Si5GeN8 (Pm): setting the volume per atom by biaxial strain in the (001) plane

The question is which biaxial strain in the (001) plane brings the volume per atom of Si5GeN8 (Pm) to 10.963 Å³, within 0.030 Å³. Calculations with GFN1-xTB in tblite 0.8.0 answer it. Runs are possible only at -4.5, -3, -1.5 and 0 %.

The search starts at 0 %. The result is 11.564 Å³.

So far the result is too high. Since stretching a crystal usually gives it more volume, the next setting is −3 %. It gave 11.159 Å³.

The linear estimate from the last two runs is about −4.5 %. The closest setting on offer is −4.5 %. The result is 10.952 Å³.

The result lies within the tolerance. No further runs are needed.